Among 14 point defects in crystals that contain copper, one with a change in volume per atom of -1.379 % is sought, within 0.300 %. The change in volume per atom comes from PBEsol runs in GPAW, one candidate after the other. Each candidate's distance to the site's neighbours is already known from earlier calculations, as listed below.

```
candidate	crystal structure	defect	mean distance to neighbours (Å)
Cu2ZnSnS4	I-4	Au-doped, cell of 32 atoms	2.446
CuPt	R-3m	6.25% Ag	2.723
VCu3S4	I-42m	Mo-doped, cell of 32 atoms	2.242
Cu3SbS4	I-42m	25% N	1.963
CuSn	NiAs type	25% Au	2.776
Ti2CuAu	P4mm	25% Zr	2.957
Cu4BrCl3	P3m1	25% Mg	2.784
ZnCu2GeTe4	I-42m	Au-doped, cell of 32 atoms	2.682
ZnCuTeS	R3m	25% Sb	2.628
CdCu2SnTe4	I-42m	6.25% S	2.421
Ga2Cu	P4/mmm	12.5% Si	2.634
AlCuTe2	I-42d	Ga-doped, cell of 32 atoms	2.644
In2CuTe4	I-4	Zn-doped, cell of 35 atoms	2.623
Cu2O	Pn-3m	12.5% N	1.800
```

For point defects in crystals that contain copper, earlier results link a larger distance to the site's neighbours to a larger change in volume per atom in most cases, which helps pick the next candidate.

First: Cu3SbS4 with 25% N. Result: -11.194 %. Since the value is too low, Au-doped ZnCu2GeTe4 is tried next for its larger distance to the site's neighbours of 2.682 Å. It gives 0.170 %. The last two results, joined by a straight line, reach the target at a distance to the site's neighbours of about 2.584 Å. Of those left, Zn-doped In2CuTe4 (2.623 Å) is closest. It gives -1.586 %. That matches -1.379 % within the tolerance. The search stops after three runs.